# Finding the biaxial strain in the (001) plane that gives Al2GeSe (I-42d) a specified mean nearest-neighbour distance

At which biaxial strain in the (001) plane does the mean nearest-neighbour distance of Al2GeSe (I-42d) come to 2.4804 Å, within 0.0010 Å? Calculations with PBEsol, carried out in Quantum ESPRESSO, are used to answer this. The settings for which runs can be made are limited to 0, +1, +2 and +3 %. Values between or beyond these cannot be calculated.

A first run is made at 0 %. It gives 2.4577 Å. The result so far is too low, and since stretching a crystal usually moves its atoms apart, the setting +1 % is the appropriate next step. It gives 2.4652 Å. Drawing a straight line through the last two points puts the target near +3.0 %. The next run is therefore made at +3 %, the nearest available setting, and gives 2.4802 Å. This lies within the tolerance of the target value, and no further runs are needed.

For reference, all runs are collected in the following table in the sequence in which they were made.

```
strain (%)  mean nearest-neighbour distance (Å)
0                                        2.4577
1                                        2.4652
3                                        2.4802
```